On the density of crystals that contain silicon and the choice of a crystal with a set value

To find which of 8 crystals that contain silicon reaches a density of 8.1 g/cm³ to within 0.2 g/cm³, candidates were calculated in turn using PBEsol as implemented in the unnamed code.

For all candidates, the mean atomic mass is known beforehand, as shown below.

```
candidate	structure	mean atomic mass (u)
CuSiBi	P6_3/mmc	100.2
Ni3Si	P4mm	51.0
NiSi	P2_13	43.4
V5Si3	I4/mcm	42.4
SiPb	CsCl type	117.6
HfSiSe	P4/nmm	95.2
SiO2	Pbcn	20.0
Si3Br	P4/mmm	41.0
```

Earlier results for crystals that contain silicon show that those with a higher mean atomic mass mostly have a higher density, and this trend guided the choice. The initial candidate, SiPb, has a calculated density of 8.5 g/cm³. As the value is above the target, CuSiBi is chosen next for its lower mean atomic mass of 100.2 u, and it gives 8.6 g/cm³. The value for CuSiBi departs from the expected trend, and the mean atomic mass is therefore not all that counts. As the value is above the target, HfSiSe is chosen next for its lower mean atomic mass of 95.2 u, and it gives 9.0 g/cm³. For HfSiSe, the value went in the opposite direction to that expected, so the mean atomic mass alone does not determine the outcome. Since the value exceeds the target, the next candidate is Ni3Si, whose mean atomic mass is lower at 51.0 u. Its result is 8.2 g/cm³. Its result meets the target of 8.1 g/cm³ within the tolerance, which identifies it as the crystal sought.